This section searches 9 crystals that contain indium for one whose band gap equals 0.933 eV, allowing a deviation of 0.100 eV. Each candidate is calculated separately in GPAW with GLLB-SC. Prior to these calculations, the crystal structures were relaxed with PBEsol. For all candidates, the mean atomic mass is known in advance and is given below.

| candidate | mean atomic mass (u) |
|---|---|
| Al3InP4 (Amm2) | 40 |
| InAlN2 (Pmn2_1) | 42 |
| AlGa2InP4 (P-4m2) | 51 |
| YInN2 (P-3m1) | 58 |
| AlIn3Sb4 (P-4m2) | 107 |
| ScInO3 (R3c) | 42 |
| Al2GaInN4 (P-42m) | 37 |
| InHO2 (Pmn2_1) | 37 |
| AlGaIn2N4 (Cm) | 48 |

Among crystals that contain indium, a higher mean atomic mass has generally been found to accompany a smaller band gap in earlier results. The selection of candidates is guided accordingly.

The first candidate is ScInO3, with a band gap of 5.219 eV.

To lower the result, a candidate with a higher mean atomic mass is selected, namely AlIn3Sb4 (107 u). It yields 0.516 eV.

This value is too low, so a crystal with a lower mean atomic mass is considered next: YInN2, whose mean atomic mass is 58 u. It gives 2.031 eV.

The guiding rule, applied to the results gathered so far, confines the mean atomic mass of the wanted crystal to the range from 58 u to 107 u. No candidate that remains untried lies in that range, and the search accordingly concludes after three runs. Of the crystals examined, AlIn3Sb4 came closest, with 0.516 eV.